Memo: which of the crystals that contain oxygen meets the wanted minimum direct gap

This memo covers a search through 15 crystals that contain oxygen for a minimum direct gap of 2.85 eV, with a tolerance of 0.10 eV. I run PBE0 calculations in PySCF on one candidate at a time. The crystal structures were relaxed beforehand with r2SCAN.

For each candidate I already have the mean atomic mass:

```
candidate	structure	mean atomic mass (u)
LaCuTeO	P4/nmm	86.51
HfGeO4	P-4m2	52.52
PbTiO3	cubic perovskite	60.61
YNbO4	P-4m2	40.97
BaTiO3	cubic perovskite	46.64
HfSnO4	P-4m2	60.20
SiGeO4	F-43m	27.45
SnPbO3	cubic perovskite	74.78
KNbO3	R3m	36.00
AlGaCu2O4	P-3m1	35.97
SiGeO4	Cmmm	27.45
HfSiO4	P-4m2	45.10
TiGeO4	F-43m	30.75
BaTiO3	P4mm	46.64
HfTiO4	P-4m2	48.39
```

Earlier results for crystals that contain oxygen show that those with a higher mean atomic mass mostly have a smaller minimum direct gap. This relation guides the choice among the candidates.

I began with KNbO3. Its minimum direct gap comes out as 5.33 eV. Above the target, so next comes SnPbO3, whose mean atomic mass is higher at 74.78 u. It gives 4.47 eV. That is too high, so the next candidate should have a higher mean atomic mass. I chose LaCuTeO, whose mean atomic mass is 86.51 u. It gives 2.91 eV. I stopped after three runs, since LaCuTeO gives 2.91 eV and so meets the target.